At which share of Ca replaced by Mg does Ca3N2 (R-3c) reach a density of 2.801 g/cm³, within 0.001 g/cm³? We settle this with r2SCAN calculations done in the unnamed plane-wave code. We can run the calculation at 0, 33.3, 50, 83.3 and 100 %, but not at settings between these values.

A first run at 0 % yields 2.721 g/cm³. The first run already used the setting at the end of the range, and its value came out too low. Only settings on one side remain, so the next run used 50 %, which gave 2.739 g/cm³. The last step went the right way but not far enough, so the next run is at 100 %, further on. It gives 2.804 g/cm³. With the target lying between the results at 50 % and 100 %, the next setting is 83.3 %, and it yields 2.801 g/cm³. That result falls inside the tolerance, and the search ends after four runs.